At which biaxial strain in its plane does the band gap of PtS2 (single layer) reach 1.60 eV, within 0.02 eV? We answer this with PBE calculations in FLEUR. The choice is restricted to the settings 0, +1.2, +2.4 and +4.8 %, since runs are possible at these values only.

A first calculation at 0 % yields 1.78 eV. With the first run already at an end of the range and its value too high, there was just one direction left to go. Moving that way to +1.2 % gave 1.70 eV.

From a linear estimate based on the last two runs, the target lies at about +2.7 %. Running at +2.4 %, the nearest available setting, yields 1.61 eV. This is close enough to the target of 1.60 eV, within the tolerance, and the search ends after three runs.